# Matching a wanted elastic constant C11 among crystals of space group P3m1 that contain sulfur

Among 10 crystals of space group P3m1 that contain sulfur, we look for one whose elastic constant C11 is 102.90 GPa, give or take 2.00 GPa, using Stillinger-Weber in LAMMPS to calculate one candidate after another. Earlier calculations give the volume per atom of each candidate, as listed below.

| candidate | volume per atom (Å³) |
|---|---|
| Zn3Cd3TeS5 | 23.7 |
| Cd3HgSe2S2 | 26.3 |
| Hg2TeS | 29.0 |
| Cd3HgTe2SeS | 29.9 |
| Zn8Se3S5 | 21.0 |
| Cd8TeSe4S3 | 27.3 |
| Zn2Cd4TeS5 | 24.5 |
| Hg4TeSeS2 | 27.7 |
| ZnCd5SeS5 | 24.4 |
| Zn5HgTe5S | 27.5 |

The search is guided by earlier results for crystals of space group P3m1 that contain sulfur, in which a larger volume per atom usually came with a lower elastic constant C11.

For Zn8Se3S5, the first candidate, the result is 123.50 GPa. That is too high, so the next candidate should have a larger volume per atom: Zn3Cd3TeS5, at 23.7 Å³. It gives 147.10 GPa. The value for Zn3Cd3TeS5 moves the wrong way, showing that more than volume per atom matters. The search carries on. Since the result is too high, the search turns to Hg4TeSeS2, whose volume per atom is larger at 27.7 Å³. Its result is 76.49 GPa. If the last two results are joined by a straight line, the target falls at a volume per atom of roughly 26.2 Å³. Of the remaining crystals, Cd3HgSe2S2 (26.3 Å³) is nearest, and it yields 103.45 GPa. This is the crystal the search was looking for, found after four runs.